Question: at which share of Pb replaced by Cd does the density of CsPbF3 (cubic perovskite) reach 5.609 g/cm³, within 0.008 g/cm³? We answer this with PW91 calculations in SIESTA 5.4.2. Only the settings 0, 33.3, 66.7 and 100 % are available for runs.

Run 1 is at 33.3 % and gives 5.585 g/cm³.

We are below the target. With one point the direction is unclear, so the next run is at 100 %. It yields 5.371 g/cm³.

That step moved away from the target. Going the other way, we try 0 %. This gives 5.623 g/cm³.

None of the available settings hits the target of 5.609 g/cm³. It sits between the results for the adjacent settings 0 % and 33.3 %. Both are outside the tolerance. Of the two, 0 % is closer, with 5.623 g/cm³. Linear interpolation reaches the target at about 12 %.